### Using the shear strain between [110] and [001] to bring the mean nearest-neighbour distance of CsH (CsCl type) to a chosen value

The question was at which shear strain between [110] and [001] the mean nearest-neighbour distance of CsH (CsCl type) would reach 3.3052 Å, within 0.0020 Å, and we answered it with PBE calculations in VASP 6.6.1. Only the settings 0, +0.75, +1.5 and +2.25 % are admissible for the calculations.

Our first try was at 0 %, which came out at 3.3415 Å. That first run, at the outermost setting, gave a value that was too high. Nothing lay past it, so we went the other way to +0.75 %, and the result was 3.3297 Å. Joining the last two results with a straight line pointed to about +2.31 % for the target. The run at +2.25 %, the nearest available setting, gave 3.3061 Å. That met the target. At +2.25 % we had 3.3061 Å, close enough to 3.3052 Å, after three runs.

All of the runs from above are collected in the table below, first to last.

| strain (%) | mean nearest-neighbour distance (Å) |
|---|---|
| 0 | 3.3415 |
| 0.75 | 3.3297 |
| 2.25 | 3.3061 |